Pressure and the lattice parameter c of TaAl3 (I4/mmm)

The aim of this series of runs is to find the pressure at which the lattice parameter c of TaAl3 (I4/mmm) reaches 8.4234 Å, within 0.0100 Å. Each run is a PBEsol calculation in VASP. The settings available for runs are 0, 4, 8 and 16 GPa, and each run uses exactly one of them.

At 0 GPa, the starting point, the calculation yields 8.5043 Å.

The result up to here was too high. Given that pressure usually shortens the lattice parameters, the appropriate next setting was 8 GPa, and it gave 8.3531 Å.

According to a linear estimate based on the last two runs, the target is reached at about 4.3 GPa. The nearest available setting is 4 GPa, where the result is 8.4245 Å.

The result falls within the tolerance around the target 8.4234 Å, which ended the search after three runs.